The question is which of 10 crystals that contain lithium reaches a minimum optical phonon frequency of 450.0 cm⁻¹, within 9.0 cm⁻¹. We answer it by calculating one candidate after the other with HSE06 in the unnamed plane-wave code. For each candidate, the table lists the mean nearest-neighbour distance from earlier calculations.

| candidate | mean nearest-neighbour distance (Å) |
|---|---|
| LiAl2AgS4 (I-4) | 2.322 |
| LiIn2AgS4 (I-4) | 2.476 |
| Li2Al2SeS3 (C2) | 2.320 |
| LiCo2Ge (Heusler) | 2.388 |
| LiAl2AgSe4 (I-4) | 2.452 |
| Li2O (antifluorite) | 1.978 |
| LiNbO2 (P6_3/mmc) | 2.114 |
| LiAgB2Te4 (I-4) | 2.403 |
| LiCdAgSiS4 (I-4) | 2.277 |
| LiAgB2S4 (I-4) | 2.077 |

For crystals that contain lithium, earlier results suggest that mean nearest-neighbour distance and minimum optical phonon frequency mostly move in opposite directions. A candidate with a larger mean nearest-neighbour distance is therefore likely to have a lower minimum optical phonon frequency, and we choose accordingly. Starting with LiCo2Ge, we obtain 270.3 cm⁻¹. Too low, then, and so the next candidate should have a smaller mean nearest-neighbour distance. We take LiAgB2S4 (2.077 Å) and find 88.2 cm⁻¹. Contrary to the rule of thumb, LiAgB2S4 took us further from the target. The mean nearest-neighbour distance is evidently not the only factor, so we carry on. We fall short of the target, so the next candidate is Li2O, with a smaller mean nearest-neighbour distance of 1.978 Å. Its result is 452.0 cm⁻¹. This is the crystal we were looking for, and the search ends here after three runs.